**Determination of the strain along [11-20] under uniaxial stress at which NbW3SeS7 (P3m1) attains a prescribed density**

This problem asks for the strain along [11-20] under uniaxial stress that brings the density of NbW3SeS7 (P3m1) to 7.071 g/cm³, within 0.007 g/cm³. Each run is an r2SCAN+D3(BJ) calculation in VASP. A run may be performed at each of the settings -0.8, 0, +0.8 and +1.6 %, but at no other setting.

The search begins at 0 %, where the result is 7.058 g/cm³. It is known that stretching a crystal usually lowers its density. As the value so far is too low, the next setting lies on the side this indicates, and the run at −0.8 % gives 7.093 g/cm³. Since −0.8 % and 0 % are adjacent settings whose results enclose the target of 7.071 g/cm³, and neither lies within the tolerance, no suitable setting exists. The best available is 0 %, giving 7.058 g/cm³. A linear estimate between the two results puts the target at about −0.30 %.